## Searching crystals that contain nickel for a target volume per atom

Candidates: 12 crystals that contain nickel. Wanted: a volume per atom of 22.60 Å³, tolerance 0.30 Å³. The volume per atom is computed candidate by candidate with r2SCAN in the unnamed code.

Already available for all candidates: the mean atomic mass.

```
candidate	mean atomic mass (u)
FeNiH4 (Cmmm)	19.8
Al2NiRu (Heusler)	53.4
CaCoNiGe2 (I-4m2)	60.6
Ni7Cu (Fm-3m)	59.3
NiCu2 (Immm)	61.9
Al2NiCu (Heusler)	44.1
NiCuSn2 (P-3m1)	89.9
TiNi4GeO8 (F-43m)	34.5
BaZn2Ni (R3m)	81.7
Al2Ni (P2_1/m)	37.6
Ti2MnNiO6 (R3)	30.5
CaNi2P2 (I4/mmm)	43.9
```

Guide for this search: among crystals that contain nickel, those with a higher mean atomic mass mostly have a larger volume per atom. This comes from earlier results.

Candidate 1 is Ti2MnNiO6. The calculated volume per atom is 10.37 Å³.

Too low. So the next pick has a higher mean atomic mass. BaZn2Ni, with 81.7 u, gives 22.49 Å³.

This crystal fits. The search is complete after two runs.